### Searching among crystals that contain palladium for a chosen density

Which of 10 crystals that contain palladium comes to a density of 17.1 g/cm³, within 0.2 g/cm³, is found by calculating the candidates one after another with r2SCAN in VASP 6.6.1.

We already know the mean atomic mass of all candidates. The table lists it.

\begin{tabular}{lr}
\hline
candidate & mean atomic mass (u) \\
\hline
In3Ni2Cu3Pd4 (P3m1) & 89.8 \\
Cd3Ag2Au3Pd4 (P-3m1) & 130.8 \\
K2PdF4 (P4/mmm) & 37.2 \\
Pd2Pt2Si3Ge (Pm) & 95.0 \\
TaPd (CsCl type) & 143.7 \\
InPd (P-3m1) & 110.6 \\
Ta2PdO6 (P-42\_1m) & 62.7 \\
ZrPd (CsCl type) & 98.8 \\
PdIr (R-3m) & 149.3 \\
Pd3W2MoSi3 (I4mm) & 96.3 \\
\hline
\end{tabular}

Previous results for crystals that contain palladium point to a pattern. Those with a higher mean atomic mass tend to have a higher density, and this pattern steers the search. The first candidate is InPd, whose density comes out at 9.4 g/cm³. Since the value falls short, the search moves to PdIr, whose mean atomic mass of 149.3 u is higher. It gives 17.0 g/cm³. This is close enough to the target of 17.1 g/cm³, so this crystal is the one the search was looking for, found after two runs.